**Selection by volume per atom within a set of crystals of the WC type**

To determine which of 13 crystals of the WC type has a volume per atom of 11.52 Å³ (tolerance 0.70 Å³), successive OFR2 calculations were performed in VASP 6.6.1, one candidate at a time. The following table gives the known mean atomic mass of each candidate.

| candidate | mean atomic mass (u) |
|---|---|
| MoP | 63.46 |
| YTe | 108.25 |
| LuTe | 151.28 |
| InN | 64.41 |
| ZrTe | 109.41 |
| IrRu | 146.64 |
| TaC | 96.48 |
| HfTe | 153.05 |
| NbC | 52.46 |
| MoC | 53.98 |
| TiN | 30.94 |
| PtRu | 148.07 |
| MoN | 54.98 |

Among crystals of the WC type, earlier results show that a higher mean atomic mass generally goes with a larger volume per atom. This trend guided the choice of candidates.

1. We began with MoP, for which the volume per atom was calculated to be 14.33 Å³.
2. The result lies above the target. The next candidate, NbC, has a lower mean atomic mass (52.46 u) and gave 11.51 Å³.

As the value lies within the tolerance, this is the crystal sought, found after two runs.